The aim is to find the biaxial strain in the (001) plane at which the density of Ta2NbN3 (Cm) reaches 12.87 g/cm³, within 0.02 g/cm³. This is determined by calculations with PBE in VASP. Runs can be carried out at -2.4, -1.6, -0.8 and 0 % only.

A first calculation is carried out at 0 %. It gives 12.57 g/cm³. At this stage the result is too low. It is known that stretching a crystal usually lowers its density. The search therefore moves to -0.8 %, where the calculated value is 12.71 g/cm³. On a linear estimate from the last two runs, the target lies near -1.71 %. The closest setting available is -1.6 %, and the result there is 12.86 g/cm³. The result matches the target within the tolerance, and the workflow stops after three runs.